Band gap of crystals that contain oxygen and selection of a candidate

The aim is to identify which of 12 crystals that contain oxygen has a band gap of 0.9 eV, within 0.1 eV. The band gap is calculated for one candidate at a time with PBE in GPAW.

For each candidate, the formation energy has been obtained in earlier calculations. These values are listed here.

```
candidate,structure,formation energy (eV/atom)
Ba2SrTi3O9,Cmmm,-3.0750
ZrWO4F2,Pmmm,-2.6409
TiSi3O8,P2/m,-2.6094
CuPbSO,Pmmm,-0.2943
Ce2AlRuO6,I4/m,-2.5968
Ba3Ta2CdO9,P-3m1,-2.7385
Sc2SnPbO6,R-3,-2.3603
Ba2YNbO6,P4/mmm,-2.9782
MoSnO4,Cmmm,-1.6536
LuPO4,I4_1/amd,-2.9162
HfV3O8,Cmmm,-2.5362
CrWO6,Cmm2,-1.7802
```

In earlier results for crystals that contain oxygen, the formation energy and the band gap mostly move in opposite directions: a higher formation energy goes with a smaller band gap. This trend is used in selecting the next candidate.

A first calculation for MoSnO4 gave a band gap of 0.0 eV.

As the last result is too low, CrWO6, with a lower formation energy (-1.7802 eV/atom), was calculated next and gave 0.9 eV.

The value falls within the tolerance, so the search was stopped at this crystal.